The maximum zone-centre phonon frequency without LO shift of WSeS (single layer) is to be brought to 397 cm⁻¹, within 1 cm⁻¹, by varying the biaxial strain in its plane. Each run is a PBE calculation in SIESTA. Only the settings -1.5, -0.75, 0, +0.75 and +1.5 % are available for runs.

At 0 % the first run gives 403 cm⁻¹.

This is too high, and one run does not show which way to go. A second run at −1.5 % gives 409 cm⁻¹.

Drawing a straight line through the last two results puts the target near +1.50 %. The run at +1.5 %, the nearest setting, gives 396 cm⁻¹.

The result is close enough to 397 cm⁻¹, and the search is complete after three runs.